The aim is to find the shear strain between [11-20] and [0001] giving GaIn3O6 (R3) a mean nearest-neighbour distance of 2.0749 Å, accurate to 0.0006 Å. Each run is a PBE calculation in VASP 6.6.1. Only the settings 0, +1.5, +3 and +4.5 % are available for runs.

We start at 0 %, which gives 2.0773 Å. The first setting tried sits at the edge of the range, and the result was too high. Only settings on one side are left to try. +3 % comes next and yields 2.0705 Å. On a straight line through the two most recent points, the target would be met at about +1.1 %. The closest available setting, +1.5 %, gives 2.0751 Å. This meets the target of 2.0749 Å within the tolerance, so no further runs are needed.